A search among indium-doped crystals that contain sulfur for a prescribed maximum gap near the Fermi level

Which of 8 indium-doped crystals that contain sulfur has a maximum gap near the Fermi level of 1.32 eV, within 0.03 eV? The candidates are calculated one by one with PBE in GPAW 26.7.0. Earlier calculations provide the change in volume per atom for each candidate, as given in the following table.

| candidate | crystal structure | defect | change in volume (%) |
|---|---|---|---|
| CdPb2SeS2 | P3m1 | In-doped, cell of 24 atoms | 0.64 |
| ZnS | zinc blende | In-doped, cell of 32 atoms | 2.91 |
| MgZn2Cd3S6 | P3m1 | In-doped, cell of 36 atoms | 0.91 |
| ZnCd3Se2S2 | Pm | In-doped, cell of 32 atoms | 1.15 |
| Cd2HgS3 | P3m1 | In-doped, cell of 24 atoms | 1.05 |
| MgZnCdS3 | P3m1 | In-doped, cell of 36 atoms | 1.06 |
| ZnCdSeS | P3m1 | In-doped, cell of 32 atoms | 1.04 |
| MgZn2CdS4 | R3m | In-doped, cell of 32 atoms | 2.80 |

Earlier results for indium-doped crystals that contain sulfur show that those with a larger change in volume per atom mostly have a larger maximum gap near the Fermi level. This guides the choice of candidates.

The search begins with In-doped MgZn2Cd3S6, which gives 1.12 eV.

The result lies below the target. Moving to a larger change in volume per atom, the next candidate is In-doped ZnCd3Se2S2, at 1.15 %, and it gives 0.58 eV.

Against the rule of thumb, In-doped ZnCd3Se2S2 lies further from the target than the previous candidate. The change in volume per atom alone therefore does not determine the result, and the search proceeds. Since the value is too low, a candidate with a larger change in volume per atom follows, namely In-doped MgZn2CdS4 with 2.80 %. The calculation gives 1.32 eV.

This identifies the crystal sought, after three runs.